Question: at what biaxial strain in the (0001) plane is the volume per atom of Cd2AsCl (R3m) equal to 29.33 Å³, within 0.04 Å³? Method: PBEsol calculations with GPAW. Only the settings 0, +0.8, +1.6 and +2.4 % are available for runs.

At 0 %, the first result is 28.57 Å³. The current value is too low. Since stretching a crystal usually gives it more volume, we choose +1.6 %, and the result is 29.05 Å³. From the last two runs, a linear estimate puts the target at about +2.53 %. At +2.4 %, the nearest available setting, the result is 29.31 Å³. This is within the tolerance, so the search stops here.